Which biaxial strain in the (001) plane brings the mean nearest-neighbour distance of HfTiO4 (Pmmm) to 2.0132 Å, give or take 0.0020 Å? The calculations below, done with PET-MAD-S 1.6 in UPET, settle it. The available runs are at -2, -1, 0, +1 and +2 %, and computing at any other setting was not possible.

First try: -1 %, which gives 1.9893 Å. The value so far is too low. Since stretching a crystal usually moves its atoms apart, the next setting to try is +1 %, which gave 2.0136 Å. That matches 2.0132 Å within tolerance, so the search is done.